### Which thickness of a film with (11-20) faces gives the wanted density of states near the Fermi level for HfWN2 (P-6m2)

I want the thickness of a film with (11-20) faces at which the density of states near the Fermi level of HfWN2 (P-6m2) reaches 0.545 states/eV per atom, within 0.020 states/eV per atom. I calculate it with PBEsol in VASP. My choice is limited to 4.4, 5.8, 7.3 and 8.8 Å.

The first run, at 5.8 Å, gives 0.673 states/eV per atom. The value is too high, and one run gives no direction. Second run at 4.4 Å: 0.758 states/eV per atom.

Further from the target than before. I switch sides and run 8.8 Å, which gives 0.456 states/eV per atom. The target sits between the results at 5.8 Å and 8.8 Å. So I run 7.3 Å. Result: 0.552 states/eV per atom. This result is within the tolerance, so no further runs are needed.

Below are all runs, in the order in which I ran them.

```
thickness (Å)  DOS within 0.2 eV of the Fermi level (states/eV per atom)
5.8                                                                0.673
4.4                                                                0.758
8.8                                                                0.456
7.3                                                                0.552
```